To pin down the strain along [100] under uniaxial stress at which TaSi3Ge2C2 (Pm) had a volume per atom of 14.64 Å³, within 0.01 Å³, a series of PBE runs was made in the unnamed code. Only a fixed set of settings was available for the simulations: -0.8, 0, +0.8 and +1.6 %.

The search began at +0.8 %, which gave 14.69 Å³. The value so far was too high. Since stretching a crystal usually gives it more volume, the next run used 0 %, which gave 14.63 Å³. This matched 14.64 Å³ closely enough, and the search was complete. Between the runs, the precise target of 14.64 Å³ corresponded to roughly +0.133 %.